We want the pressure that brings the band gap of CdS (zinc blende) to 1.140 eV, to within 0.010 eV. Calculations with PBE in CP2K 2026.2 are used to find it. The workflow can run calculations only at 0, 2, 4 and 6 GPa.

The first run, at 0 GPa, gives 1.005 eV. The first run used the setting at one end of the available range, and its result was too low. That leaves only the settings on one side, so the workflow moves on to 2 GPa, which gives 1.080 eV.

Fitting a straight line to the last two runs places the target at about 3.6 GPa. We take 4 GPa, the nearest available setting, which yields 1.145 eV. The result is within the tolerance, which ends the search.